## Searching crystals that contain zinc for a given bulk modulus

The runs below search 14 crystals that contain zinc for one whose bulk modulus is 133 GPa, allowing 2 GPa either way. Each run covers one candidate and uses rigid-ion Morse in LAMMPS.

The following table collects the volume per atom of the candidates, as found in earlier calculations.

```
candidate    structure  volume per atom (Å³)
ZnCoO2              Cm                 11.80
ZnSiO3             R3c                  8.85
Mg4Zn3NiO8        P3m1                 11.87
TiZn3NiSiO8        R3m                 10.00
ZrZnO3            C2/m                 13.33
MgZn4O5           R-3m                  9.15
ZnSi2GeO7           C2                 10.42
ZrTiZn2O6         C2/m                 12.44
CaZn2O3         I4/mmm                 10.97
Mg3Zn4O7          Imm2                 11.85
MgZn5O6             C2                 11.73
ZnSiO3            C2/m                  9.59
Mg2Zn5O7           R3m                 11.78
SrZn3O4           R-3m                 10.69
```

Within crystals that contain zinc, previous results show an opposite trend between the two properties: as the volume per atom increases, the bulk modulus mostly decreases. The next candidate is chosen with this in mind.

The first candidate is Mg2Zn5O7, and its bulk modulus comes out as 142 GPa.

That is above the target. The next candidate therefore has a larger volume per atom: Mg4Zn3NiO8, at 11.87 Å³, which gives 133 GPa.

With this result the search is complete. It took two runs in total.